### Screening crystals that contain tin for a target bulk modulus

I was looking for one among 9 crystals that contain tin with a bulk modulus of 88 GPa, to within 4 GPa. Each candidate was calculated in turn in MACE 0.3.16 using MACE-MPA-0. The mean nearest-neighbour distance of each candidate was already known from earlier calculations:

\begin{tabular}{lr}
\hline
candidate & mean nearest-neighbour distance (Å) \\
\hline
Mg2SnO4 (spinel) & 2.024 \\
SiGeSn2O8 (C2/m) & 1.877 \\
Si4Sn5C3 (Cm) & 2.084 \\
GeSnO4 (I-4m2) & 1.948 \\
Sr2RuSnO6 (P4/mmm) & 2.181 \\
SrMnSn2 (I4/mmm) & 3.002 \\
NaSn2BiO6 (R3) & 2.133 \\
Ta3Mn3Sn2 (P-6m2) & 2.811 \\
Hf4Hg3SnO12 (Im-3) & 2.172 \\
\hline
\end{tabular}

For crystals that contain tin, a larger mean nearest-neighbour distance had mostly gone with a lower bulk modulus in earlier results. I chose candidates with that in mind.

My first pick was Hf4Hg3SnO12, with a result of 173 GPa. Since the value was too high, I went for Ta3Mn3Sn2, with a larger mean nearest-neighbour distance of 2.811 Å. It came out at 107 GPa. A linear estimate from the previous two results put the target at a mean nearest-neighbour distance near 2.995 Å. Next was SrMnSn2, whose mean nearest-neighbour distance of 3.002 Å was the closest left, and it came out at 34 GPa. No untried candidate had a mean nearest-neighbour distance between 2.811 Å and 3.002 Å, which is where the results and the search rule placed the crystal we were after. I closed the search at that point. The closest value came from Ta3Mn3Sn2, at 107 GPa.